We want the pressure at which the maximum zone-centre phonon frequency without LO shift of ScAl3N4 (P3m1) reaches 840.7 cm⁻¹, within 6.0 cm⁻¹, and we find it with PBEsol calculations in VASP 6.6.1. The settings we can actually compute are 0, 4, 8 and 16 GPa, and that is the full list.

We start at 0 GPa and get 795.3 cm⁻¹. Starting at an end of the range, we get a value that is too low. That leaves one direction to search in. 4 GPa comes next and gives 812.9 cm⁻¹. Fitting a straight line to the last two results, we land at roughly 10.3 GPa. The closest setting is 8 GPa, and there we get 829.3 cm⁻¹. The value moves toward the target without reaching it. We step further to 16 GPa and get 859.1 cm⁻¹. Between 8 GPa and 16 GPa there is no other setting, and the target of 840.7 cm⁻¹ lies between their results. Neither is within the tolerance, so we report the closer one, 8 GPa, with 829.3 cm⁻¹. Linear interpolation puts the target at about 11.1 GPa.